This entry searches 12 crystals that contain zinc for a longitudinal speed of sound of 4.705 km/s, within 0.070 km/s. Each candidate is calculated in turn with r2SCAN+D3(BJ) in GPAW 26.7.0. Each candidate is listed below with its mean atomic mass, which is already known.

```
candidate     structure  mean atomic mass (u)
ZnHg2Te2S          P3m1                125.64
LiZnAs     half-Heusler                 49.08
ZnCdTe2            P3m1                108.25
ZnCd2Te2S          P3m1                 96.24
Zn4TeS3            P3m1                 60.66
LiZnP      half-Heusler                 34.43
ZnSe          rock salt                 72.18
ZnSe        zinc blende                 72.18
Zn4TeSe3           Amm2                 78.25
Zn2SeS            P-4m2                 60.45
ZnSe           wurtzite                 72.18
Zn4TeS3            Amm2                 60.66
```

Earlier data on crystals that contain zinc link the mean atomic mass to the longitudinal speed of sound. A higher mean atomic mass there mostly means a lower longitudinal speed of sound. This directs the search. The search starts with Zn4TeS3 (Amm2). The result is 4.935 km/s. This is too high. A crystal with a higher mean atomic mass is next: ZnSe (rock salt), with 72.18 u. It gives 4.705 km/s. That is close enough to 4.705 km/s. This crystal is the one looked for.